At which strain along [010] under uniaxial stress does the volume per atom of ZnCdSeS (Pmc2_1) come to 23.534 Å³, within a tolerance of 0.010 Å³? To answer this, a series of PBEsol calculations was run in VASP. Calculations are available only at -1.2, 0, +1.2 and +2.4 %, so the answer can be given only in terms of these settings.

The search begins at -1.2 %, where the calculation yields 23.354 Å³.

The value obtained so far is too low, and since stretching a crystal usually gives it more volume, the next run was placed at +1.2 %, which gave 23.534 Å³. The result is thus within the tolerance, which concludes the search after two runs.